This study searches for the shear strain between [001] and [110] that brings the minimum direct gap of ZnTe (zinc blende) to 1.657 eV, to within 0.009 eV, using SCAN+rVV10 calculations in VASP. Runs can be performed at 0, +1.5, +3 and +4.5 %, and at no settings in between.

The search begins at +3 %, with a result of 1.540 eV. The result falls short of the target, and one run is not enough to tell which way to go. At +1.5 %, the second run yields 1.608 eV. According to a straight line through the previous two runs, the target lies at about +0.4 %. At 0 %, the setting closest to this, the calculation gives 1.655 eV. That value is close enough to the target of 1.657 eV, and no further runs are needed.